The mean nearest-neighbour distance of Al6GaSb7 (I-4m2) depends on the biaxial strain in the (001) plane. We seek the setting that gives 2.7040 Å, within 0.0010 Å, using calculations with PET-OMat-S in UPET. Runs may be carried out at -0.5, 0, +0.5 and +1 %, and at no other settings.

We begin at 0 %, which yields 2.6964 Å. Because stretching a crystal usually moves its atoms apart, a result that is too low tells us on which side of the current setting to look. The next run uses +0.5 % and yields 2.7012 Å.

A linear estimate from the last two results places the target near +0.79 %. We therefore run at +1 %, the nearest setting available, and obtain 2.7060 Å. The search ends without a suitable setting. The results for +0.5 % and +1 %, which are adjacent settings, lie on either side of 2.7040 Å, yet neither is within the tolerance. Of the two, +1 % comes closest, giving 2.7060 Å. Interpolating linearly between them, one would reach the target at about +0.79 %.